Using PBEsol in Quantum ESPRESSO, we search for the pressure at which the mean nearest-neighbour distance of HgTe (rock salt) equals 2.9618 Å, give or take 0.0030 Å. Calculations are available only at 0, 1, 2, 3 and 4 GPa, so the answer has to be one of these settings.

We begin at 2 GPa and obtain 2.9737 Å. With the value too high, the relevant fact is that pressure usually brings the atoms closer together. Accordingly the next run uses 4 GPa, giving 2.9476 Å. Drawing a straight line through the last two results, we expect the target near 2.9 GPa. We therefore run at 3 GPa, the closest available setting, and obtain 2.9601 Å. This lies within the tolerance, so 2.9618 Å counts as reached after three runs in total.